Worked exercise: using r2SCAN in VASP 6.6.1, determine the share of Cs replaced by K for which the lattice parameter c of Cs2TiAg2Te4 (P4_2/mcm) equals 15.1714 Å to within 0.0300 Å. We are restricted to the settings 0, 25, 50, 75 and 100 %, since runs are possible at these and at no others.

At 100 % the calculation gives 14.6891 Å. With the first run made at a limit of the range and its value too low, settings on only one side are left for consideration. 50 % is selected next. The result is 15.0161 Å. A straight line through the last two runs reaches the target at about 26 %. The nearest available setting is 25 %, which gives 15.1675 Å. This lies within the tolerance, so we are finished after three runs.